## NaBi (P4/mmm): finding the thickness of a film with (110) faces that gives the wanted density of states near the Fermi level

The task: find the thickness of a film with (110) faces at which NaBi (P4/mmm) has a density of states near the Fermi level of 0.364 states/eV per atom, within 0.008 states/eV per atom. We use PBEsol in GPAW 26.7.0 for each run. Keep the available settings in mind. They are 4.8, 9.6, 14.4 and 19.2 Å, and nothing in between.

The first try is at 14.4 Å, and it gives 0.457 states/eV per atom. The result is too high. To see which way to go, we need a second run. At 4.8 Å we get 0.317 states/eV per atom. The target lies between the results at 4.8 Å and 14.4 Å. So the next run is at 9.6 Å, between the two. It gives 0.367 states/eV per atom. That falls within the tolerance. We are done after three runs.